Selecting one of the crystals of the CsCl type by its mean nearest-neighbour distance

This experiment searches 8 crystals of the CsCl type for a mean nearest-neighbour distance of 2.835 Å, with a tolerance of 0.010 Å. The mean nearest-neighbour distance of each candidate is obtained separately with rSCAN in GPAW.

For each candidate the mean atomic mass is known in advance. The table gives these values.

```
candidate  mean atomic mass (u)
AgAu                        152
ZrRu                         96
HfRu                        140
TiTa                        114
GaPd                         88
AlNi                         43
CoSi                         44
TiRu                         74
```

The choice is guided by earlier results for crystals of the CsCl type: in most of them, a higher mean atomic mass is accompanied by a larger mean nearest-neighbour distance.

First to be calculated is ZrRu, with 2.819 Å. Since the value lies below the target, TiTa is chosen for its higher mean atomic mass of 114 u. Its result is 2.825 Å. This is the crystal that was sought, and the search ends.